Screening of crystals of three elements by minimum direct gap

Of 10 crystals of three elements, the one whose minimum direct gap equals 1.51 eV to within 0.20 eV is to be identified. Calculations are done singly, with PBEsol0 using VASP. Prior to these calculations, all structures had been relaxed using LDA.

The following table gives the known mean atomic mass of each candidate.

```
candidate,structure,mean atomic mass (u)
ZrTiO4,P-4m2,34
ZnHgSe2,R3m,106
MgZnO2,P-4m2,30
ZrGeO4,P-4m2,38
Pb4Te3Se,R-3m,161
ZrHfO4,P-4m2,56
SiGeO4,Pmn2_1,27
NaBr2F,P4/mmm,50
Zn5CdSe6,P3m1,76
Sn4Te3Se,R-3m,117
```

Earlier results for crystals of three elements show that those with a higher mean atomic mass mostly have a smaller minimum direct gap. This trend guides the choice of candidates here. Starting with Sn4Te3Se, the result was 0.24 eV. The result falls short of the target. The next candidate is therefore Zn5CdSe6, whose mean atomic mass is lower at 76 u. Its result was 2.75 eV. The straight line through the two latest results met the target at a mean atomic mass of about 96 u, and ZnHgSe2, at 106 u, was the nearest candidate left. It gave 1.41 eV. This identifies the crystal in question, and no further candidates were examined.